**A crystal with a set maximum zone-centre phonon frequency without LO shift among crystals that contain oxygen**

Goal: find among 11 crystals that contain oxygen one with a maximum zone-centre phonon frequency without LO shift of 493.10 cm⁻¹ within 10.00 cm⁻¹. Candidates are calculated one after another using SevenNet-l3i5 in SevenNet.

Earlier calculations give the mean nearest-neighbour distance for every candidate. These values are listed here.

| candidate | structure | mean nearest-neighbour distance (Å) |
|---|---|---|
| FePb2TeO6 | Fm-3m | 2.151 |
| La2Mn2O7 | Fd-3m | 2.061 |
| HfTiO2 | P-6 | 2.110 |
| Cu2As2O7 | C2 | 1.754 |
| Sc2TaNbO8 | C2 | 1.952 |
| Al4CdSnO8 | F-43m | 2.005 |
| BaSrIr2O6 | P4/mmm | 2.174 |
| Ba3Ti2SnO9 | Cmm2 | 2.135 |
| Ca3ZnO4 | Pmm2 | 2.185 |
| BaLaSn2O6 | R32 | 2.231 |
| Ta2AgHO6 | R3 | 1.846 |

The search relies on earlier results for crystals that contain oxygen. In these, the maximum zone-centre phonon frequency without LO shift is mostly lower where the mean nearest-neighbour distance is larger.

Ba3Ti2SnO9 is calculated first. It gives 687.45 cm⁻¹. The result is above the target. BaLaSn2O6 has a larger mean nearest-neighbour distance (2.231 Å) and is tried next. It gives 441.20 cm⁻¹. By a straight line through the last two points, the target lies at a mean nearest-neighbour distance of about 2.211 Å. The next pick is Ca3ZnO4 (2.185 Å), which gives 493.27 cm⁻¹. This is the crystal that was looked for. The search ends here.